Using PBEsol in FLEUR MaX-R8.1, we will calculate the band gap of 10 crystals of space group P3m1 that contain sulfur one by one until we find one at 0.71 eV, allowing a deviation of 0.06 eV. These calculations start from structures that had already been relaxed with r2SCAN.

The following table shows the mean atomic mass of each candidate, known in advance.

| candidate | mean atomic mass (u) |
|---|---|
| Cd5HgS6 | 79.6 |
| Hg2SeS | 128.1 |
| Hg4Se3S | 133.9 |
| MgGeSnS3 | 52.0 |
| Cd3TeS2 | 88.2 |
| Zn4Se3S | 66.3 |
| MgZn2CdS4 | 49.5 |
| Cd4Se3S | 89.8 |
| Mg4Se3S | 45.8 |
| ScCuS2 | 43.2 |

For crystals of space group P3m1 that contain sulfur, earlier results show a common pattern: when the mean atomic mass is higher, the band gap is mostly smaller. Let's use that to pick candidates.

As a first try, Mg4Se3S gives 2.65 eV. Because the result is too high, we choose Hg2SeS, whose mean atomic mass of 128.1 u is higher. Its result is 0.00 eV. This is too low, so a crystal with a lower mean atomic mass is taken next: Cd4Se3S, with 89.8 u. It gives 0.53 eV. Next, we draw a straight line through the last two results. It meets the target near a mean atomic mass of 76.8 u, so we take Cd5HgS6, the closest remaining candidate at 79.6 u, and get 0.56 eV. That falls short, so the next candidate is Zn4Se3S, with a lower mean atomic mass of 66.3 u. Its result is 1.28 eV. So far the search has not found a match. From the results and the rule that guided the search, the crystal we want should have a mean atomic mass between 66.3 u and 79.6 u, yet none of the remaining candidates falls in that range. The closest result came from Cd5HgS6, with 0.56 eV.